The question addressed by these r2SCAN+D4 calculations in the unnamed code is at which share of Ga replaced by Al the lattice parameter a of Ga2AsP (P2_1/m) equals 6.7706 Å, within a tolerance of 0.0020 Å. Runs can be performed at 0, 25, 62.5, 75 and 100 %, and at no settings in between.

A first calculation at 100 % returns 6.8096 Å. The opening run sat at one end of the available settings, and the value it produced was too high. The remaining candidates all lie on one side, so 62.5 % comes next. Its result is 6.7942 Å. From the last two runs, a linear estimate puts the target at about 5 %. The closest setting available is 0 %, and there the result is 6.7716 Å. Since this falls within the tolerance, the search is finished.